This search aims to identify, among 11 crystals of three elements, one whose Debye temperature equals 295.95 K within 20.00 K. The Debye temperature of each candidate is computed individually with LDA in VASP.

The mean nearest-neighbour distance of each candidate is known from earlier calculations and is listed below.

| candidate | structure | mean nearest-neighbour distance (Å) |
|---|---|---|
| Cs3KCl4 | Im-3m | 3.39 |
| InPS4 | I-4 | 2.12 |
| CuSbCl4 | P2/m | 2.46 |
| NaInO2 | R-3m | 2.24 |
| TiTaGe2 | Amm2 | 2.68 |
| TiBiO3 | cubic perovskite | 2.11 |
| Hf4CN3 | Pm-3m | 2.25 |
| ScPdSb | half-Heusler | 2.70 |
| TiPtGe | half-Heusler | 2.55 |
| TiSiO4 | Cmmm | 1.81 |
| TiSiC2 | P3m1 | 1.90 |

Among crystals of three elements, earlier results indicate that a larger mean nearest-neighbour distance mostly goes with a lower Debye temperature. The search uses this as a guide. Beginning with Cs3KCl4, the calculation yields a Debye temperature of 201.96 K. This is below the target, so a crystal with a smaller mean nearest-neighbour distance is taken next. The choice is TiTaGe2, whose mean nearest-neighbour distance is 2.68 Å, and it gives 293.55 K. The result matches the target of 295.95 K within the tolerance, so this crystal is the one sought, found after two runs.